This section searches 11 crystals that contain calcium for an effective electron mass of 0.623 mₑ within 0.040 mₑ, calculating one candidate at a time with rSCAN in VASP. The geometries on which these values rest were obtained by relaxation with r2SCAN. Earlier calculations provide the band gap for all candidates. These values are collected below.

<table>
<tr><th>candidate</th><th>structure</th><th>band gap (eV)</th></tr>
<tr><td>CaBe6CdS8</td><td>P-42m</td><td>3.398</td></tr>
<tr><td>Ca3PbF8</td><td>Pm-3m</td><td>5.469</td></tr>
<tr><td>BaCaTi2O6</td><td>Fm-3m</td><td>2.205</td></tr>
<tr><td>SrCaZr2O6</td><td>P4/mmm</td><td>3.860</td></tr>
<tr><td>SrCaHf2O6</td><td>Fm-3m</td><td>4.273</td></tr>
<tr><td>Ca2TaBiO6</td><td>Amm2</td><td>3.458</td></tr>
<tr><td>Ca4Bi2O</td><td>I4/mmm</td><td>1.111</td></tr>
<tr><td>CaZn6CdS8</td><td>P-42m</td><td>2.438</td></tr>
<tr><td>CaPb3F8</td><td>Pm-3m</td><td>4.806</td></tr>
<tr><td>CaCdHg6S8</td><td>P-42m</td><td>0.536</td></tr>
<tr><td>SrCaSn2O6</td><td>Fm-3m</td><td>2.390</td></tr>
</table>

Earlier results for crystals that contain calcium show that those with a larger band gap mostly have a larger effective electron mass. This guides the choice of the next candidate. For CaCdHg6S8, the first candidate, the calculation gives 0.079 mₑ. The result falls short of the target. The next candidate is therefore BaCaTi2O6, whose band gap is larger at 2.205 eV. Its result is 0.612 mₑ. With this result the search among the crystals is complete, after two runs.